Sought here is the pressure at which SrTiAl2O6 (R32) attains a volume per atom of 9.99 Å³, within 0.02 Å³, as calculated with r2SCAN in GPAW. For this search, the permitted settings are 0, 2.5, 5 and 7.5 GPa and no others.

At 0 GPa, the first run gives 10.15 Å³. Because pressure lowers the volume per atom, a value that is too high calls for a move toward 5 GPa. The run there gives 9.87 Å³. From a linear estimate through the last two runs, the target lies at about 2.9 GPa. The closest setting, 2.5 GPa, gives 10.00 Å³. This lies within the tolerance, and the search ends here.